**Matching a target formation energy among crystals of space group R3m that contain selenium**

The aim was to find which of 11 crystals of space group R3m that contain selenium had a formation energy of -0.2245 eV/atom, within 0.0200 eV/atom. The formation energy was calculated with PBEsol in VASP 6.6.1, one candidate at a time.

For all candidates, the mean atomic mass had been known in advance:

| candidate | mean atomic mass (u) |
|---|---|
| Ge3Sn2Te2Se3 | 95 |
| Tl3AsSe3 | 132 |
| GeSb2Te3Se | 111 |
| Zn3Hg2SeS4 | 80 |
| NbCu3Se3S | 69 |
| MgZn3Se4 | 67 |
| Ge3SnTe2Se2 | 94 |
| PtGeTeSe | 119 |
| In4CdP4Se | 77 |
| Ge4PbTe2Se3 | 99 |
| Cd3Hg2Se3S2 | 104 |

For crystals of space group R3m that contain selenium, earlier results showed that the formation energy was mostly higher where the mean atomic mass was higher. The search made use of this.

PtGeTeSe was calculated first and gave -0.1275 eV/atom.

The value lay above the target. GeSb2Te3Se, with a lower mean atomic mass of 111 u, was calculated next and gave -0.0206 eV/atom.

Contrary to the rule of thumb, GeSb2Te3Se gave a result further from the target. The mean atomic mass evidently did not decide everything, and the search continued. A result that high called for a lower mean atomic mass. The next candidate, Ge3SnTe2Se2, with a mean atomic mass of 94 u, gave -0.2076 eV/atom.

This was the crystal that had been looked for, and the search ended.